Among 16 crystals that contain tungsten, I searched for one whose mean nearest-neighbour distance is 1.95 Å to within 0.03 Å. Each candidate was calculated separately with PET-MAD-S 1.6 in UPET. I list the candidates with their mean atomic mass, which was available before the search.

```
candidate  structure  mean atomic mass (u)
Ta3W3C5           Cm                104.95
Ta3W2C5         Immm                 97.06
TiNb5W2C4         Pm                 77.34
WMo             Cmmm                139.90
WBi2O6          Cmce                 77.53
AlWCN           P3m1                 59.21
WGe2SnO8        Cmm2                 47.98
WMo3            Immm                117.92
TiWC2           R-3m                 63.93
AlW2N3          Immm                 72.78
Hf3WC4         Pm-3m                 95.92
W2Mo5N7        P-6m2                 67.53
Ta2WCN2         P3m1                 97.63
WMo3N4          Imm2                 65.96
WSiGe4O8        P2/m                 45.03
HfWS4             Pc                 81.76
```

For crystals that contain tungsten, earlier results show that a higher mean atomic mass mostly goes with a larger mean nearest-neighbour distance, and I choose the next candidate on that basis. I started with WSiGe4O8 and obtained 1.91 Å. Since the value falls short of the target, I took WGe2SnO8, whose mean atomic mass is higher at 47.98 u. The result was 1.94 Å. That matches the target of 1.95 Å within the tolerance, so this is the crystal I was after.